### Crystals of four elements: search for a prescribed formation energy

The aim is to identify which of 12 crystals of four elements has a formation energy of -0.456 eV/atom, within 0.100 eV/atom. The formation energy is calculated for one candidate at a time, using PBEsol in the unnamed code. The known values of mean atomic mass for the candidates are given below.

```
candidate    structure  mean atomic mass (u)
HfTiGe2O8          I-4                    42
Ga2Pd3PtGe2         Pm                   100
Ti5In2CoN2      I4/mmm                    56
Sc3AlIn2N6        P31m                    40
Hf2Ti2TaN5        Imm2                    70
TaNbTe4Se4          P2                   110
Mn3PtRu2Sb3       P3m1                   103
Zn3AlAg3Sn          Pm                    83
HfMn3Fe3Si6         P2                    52
Sc2SiGeO7           Cm                    28
Y4InAgHg2         R-3m                   122
ScGaIn2O6        P-6m2                    44
```

The selection of candidates is guided by earlier results for crystals of four elements, in which a higher mean atomic mass mostly goes with a higher formation energy.

1. Starting with Ti5In2CoN2, the result obtained is -0.854 eV/atom.
2. This is too low, so a crystal with a higher mean atomic mass is chosen next: Hf2Ti2TaN5, with a mean atomic mass of 70 u. It gives -1.723 eV/atom.
3. Contrary to expectation, the result for Hf2Ti2TaN5 is further from the target. The mean atomic mass alone does not account for the behaviour, and the search continues. Being below the target, this result points to a crystal with a higher mean atomic mass. TaNbTe4Se4, whose mean atomic mass is 110 u, gives -0.442 eV/atom.

This is the crystal that was sought, and the search concludes here.